# Screening crystals that contain cadmium by band gap

This part of the data set looks for a crystal among 8 crystals that contain cadmium whose band gap is 0.420 eV, to within 0.020 eV. Candidates are calculated one after the other with LDA in GPAW. The crystal structures used here had already been relaxed with HSE06 before these calculations were run. Before any calculation of the target property, the mean atomic mass of every candidate was already available, as listed below.

```
candidate   structure  mean atomic mass (u)
GaCd2AgS4       I-42m                 66.33
CdPb5S6          C2/m                111.73
GaCd2CuS4       I-42m                 60.79
CdSn5S6          C2/m                 74.86
GaCd2AuS4       I-42m                 77.47
CdCu2SiTe4        I-4                 97.25
InCdSbSe          R3m                106.99
Lu2CdSiO6         R-3                 58.64
```

The choice of candidates followed a trend seen in earlier results for crystals that contain cadmium, where a higher mean atomic mass mostly comes with a smaller band gap.

1. A first calculation, for CdCu2SiTe4, returns 0.288 eV.
2. Since the value lies below the target, the search moves to a lower mean atomic mass and takes GaCd2AuS4 (77.47 u), which yields 0.173 eV.
3. With GaCd2AuS4, the result moved the wrong way despite the rule of thumb, so other factors besides the mean atomic mass play a part. The search is continued. Since the value lies below the target, the search moves to a lower mean atomic mass and takes CdSn5S6 (74.86 u), which yields 0.149 eV.
4. The result for CdSn5S6 moved away from the target, against the rule of thumb, which shows that the mean atomic mass is not all that matters. The search continues from here. Being below the target, this calls for a lower mean atomic mass. The next candidate is therefore GaCd2CuS4, whose mean atomic mass of 60.79 u leads to 0.427 eV.

That result matches the target of 0.420 eV, so this crystal is the one that was sought.